Goal: find a crystal among 10 crystals that contain zinc with an elastic constant C11 of 74.5 GPa ± 5.0 GPa. Each candidate gets its own SevenNet-l3i5+D3(BJ) run in SevenNet. We already have the formation energy for all candidates from earlier calculations:

```
candidate           formation energy (eV/atom)
Zn2Cd2TeSe2S (R3m)                      -0.549
ZnGaTlO4 (R3m)                          -1.358
Zn4CdS5 (R3m)                           -0.823
ZnI2O6 (P3)                             -0.731
ZnCd3Te2Se2 (P3m1)                      -0.452
ZnCdSe2 (R3m)                           -0.590
ZnInTlO4 (R3m)                          -1.220
Zn4SiGeO8 (I-4)                         -1.820
MgZn3CdO5 (R3m)                         -1.580
ZnAlTlO4 (R3m)                          -1.729
```

Earlier results for crystals that contain zinc show that those with a higher formation energy mostly have a lower elastic constant C11. That guides which candidate to try. First candidate: ZnInTlO4. Its elastic constant C11 comes out at 185.3 GPa. That's too high, so next is a crystal with a higher formation energy: ZnCd3Te2Se2, at -0.452 eV/atom. It gives 61.6 GPa. A straight line through the last two results puts the target at a formation energy of about -0.532 eV/atom. Among the remaining candidates, Zn2Cd2TeSe2S comes nearest, at -0.549 eV/atom. It gives 73.7 GPa. That matches the target of 74.5 GPa, and the search is done after three runs.